At which biaxial strain in the (100) plane does the mean nearest-neighbour distance of MgZn3O4 (I-42m) come to 1.9555 Å, within 0.0010 Å? This is found out here by a series of calculations with r2SCAN, carried out in the unnamed plane-wave code. For this question, the settings at which runs can be carried out are -3, -1.5, 0, +1.5 and +3 %, and no others.

The search is started at 0 %, where 1.9667 Å is obtained.
The result obtained so far is too high. This can be corrected by using the fact that stretching a crystal usually moves its atoms apart. On that basis -1.5 % is chosen, giving 1.9614 Å.
From the last two runs, a straight line gives about -3.2 % for the target. The closest available setting, -3 %, is chosen, and 1.9560 Å is found.
The difference from the target, 1.9555 Å, is now within the tolerance, so the search can be ended.